## On the biaxial strain in the (11-20) plane at which NiAuPdSn (P3m1) attains a set density

Target: a density of 10.887 g/cm³ for NiAuPdSn (P3m1), within 0.020 g/cm³, reached by adjusting the biaxial strain in the (11-20) plane. Each run is a PET-OMat-S calculation in UPET. Runs are restricted to the settings -3, -2, -1 and 0 %.

At 0 %, the first result is 10.718 g/cm³. So far the result is too low. It is known that stretching a crystal usually lowers its density. The next setting was therefore -2 %, which gave 10.839 g/cm³.

A linear estimate from the last two runs puts the target near -2.8 %. The closest setting available is -3 %, which gives 10.918 g/cm³. A target of 10.887 g/cm³ falls between the results of the adjacent settings -3 % and -2 %. Both miss the tolerance. The best available is -3 %, at 10.918 g/cm³. The target is reached at about -2.6 % on a straight line between the two results.